The task is to find the share of Ge replaced by P that brings the lattice parameter a of SiGe (P-6m2) to 3.9039 Å, within 0.0006 Å. Each run uses r2SCAN in GPAW. Runs are possible at 0, 4.17, 6.25 and 12.5 % only.

At 0 %, the first calculation gives 3.9153 Å. The first result, from a setting at the end of the range, lies above the target. The remaining settings all lie on one side, and the search picks 4.17 % from them. This run returns 3.9080 Å.

A linear estimate from the last two runs puts the target near 6.5 %. The run at 6.25 %, the closest setting available, gives 3.9074 Å. Continuing the same way, the search tries 12.5 %, which yields 3.9038 Å. With this result inside the tolerance, the search concludes after four runs.